The question addressed here is which biaxial strain in the (0001) plane gives BeSe (wurtzite) an electronic permittivity of 6.125, to within 0.008. Runs are carried out with PBEsol in VASP 6.6.1. Runs may be carried out at -3, -1.5, 0, +1.5 and +3 %, and at no other settings.

Starting at -3 % yields 6.229. The first run was made at one end of the range of settings, and its value came out too high. Only settings on one side of it therefore remain, so 0 % was run next, giving 6.122. The result is within tolerance, which concludes the search. An interpolation between runs places the exact value of 6.125 at around -0.08 %.